Goal: an elastic constant C12 of 55.32 GPa ± 3.00 GPa among 12 crystals that contain indium. Candidates are calculated one by one (r2SCAN, the unnamed code).

The table lists the mean nearest-neighbour distance of every candidate, as known from earlier calculations.

```
candidate,structure,mean nearest-neighbour distance (Å)
Ga2InAs3,P6_3mc,2.49
InP,zinc blende,2.56
GaIn2Sb3,P3m1,2.75
Al3GaIn2Sb6,P3m1,2.70
GaInSb2,P-4m2,2.72
ZnAlInSe4,I-4,2.45
ZnIn2,fluorite,2.83
MgIn2O4,spinel,2.07
AlGa2InO6,R3,1.93
Th2InH4,I4/mcm,2.24
InP,wurtzite,2.56
In2CuSbSe2,I-4m2,2.58
```

For crystals that contain indium, earlier results link a larger mean nearest-neighbour distance mostly to a lower elastic constant C12. The next candidate is picked accordingly.

The first candidate is ZnIn2, with an elastic constant C12 of 38.98 GPa.

Too low. Next is GaInSb2, whose mean nearest-neighbour distance is smaller (2.72 Å). Result: 19.27 GPa.

GaInSb2 moves away from the target, so mean nearest-neighbour distance is not the only factor. Continuing. Since the value is below the target, the next candidate has a smaller mean nearest-neighbour distance: Ga2InAs3 at 2.49 Å, giving 42.02 GPa.

By a straight line through the last two results, the target lies at a mean nearest-neighbour distance of about 2.36 Å, so ZnAlInSe4 (2.45 Å) is next: 35.17 GPa.

ZnAlInSe4 contradicts the rule of thumb, moving away from the target. The mean nearest-neighbour distance is not all that counts, and the search goes on. To raise the result, a candidate with a smaller mean nearest-neighbour distance was selected, namely Th2InH4 (2.24 Å). It gave 57.37 GPa.

The result meets 55.32 GPa within the tolerance, and this crystal is the one looked for.